This brief seeks the biaxial strain in the (0001) plane that brings the band gap of AlInAsP (P3m1) to 1.875 eV within 0.005 eV, using G0W0@PBE in ABINIT 10.8.3. Structures come from an earlier relaxation with PBEsol. The available settings are limited to -1, -0.5, 0, +0.5 and +1 %.

At 0 %, the first result is 1.944 eV. The value is too high. With only one run the direction is unknown, so a second run follows at +1 %, giving 1.876 eV. That meets the target of 1.875 eV within the tolerance, and the search stops after two runs.